### Matching a desired band gap within crystals that contain tin

Calculations with PBE0 in VASP 6.6.1 were performed for one candidate at a time, in order to identify among 13 crystals that contain tin one whose band gap is 6.8 eV, within 0.2 eV. The geometries were taken from an earlier relaxation with PBE.

The following table gives the known mean atomic mass of every candidate.

```
candidate           structure  mean atomic mass (u)
Zr2HfNi3Sn3              Imm2                    99
Hf3SnO8                 P-4m2                    65
CdSnF6                    R-3                    43
Ba4TiSn3O12             Im-3m                    57
Cs2SnPbBr6             P4/mmm                   107
SrSnO3       cubic perovskite                    51
HfSnS4                     Pc                    71
Sr6SnPbO2              P4/mmm                    88
Ba3Ti2SnO9               Amm2                    51
Si6SnPb                   R3m                    62
Zn5SnS6                  P3m1                    53
LiSn2SbO6                  R3                    46
SnSiO4                   Pnc2                    35
```

For crystals that contain tin, earlier results indicate that the band gap is mostly smaller where the mean atomic mass is higher. This was taken into account when the candidates were chosen. The first candidate is Cs2SnPbBr6, whose band gap was calculated as 2.5 eV. A crystal with a lower mean atomic mass was needed after this low value, and Zn5SnS6, at 53 u, was calculated, giving 1.8 eV. The calculation for Zn5SnS6 contradicted the rule of thumb by moving away from the target. Other factors besides the mean atomic mass are therefore involved, and the search was continued. As the value fell short of the target, CdSnF6, whose mean atomic mass is lower at 43 u, was calculated next and gave 6.7 eV. This crystal was therefore identified as the one sought, after three runs.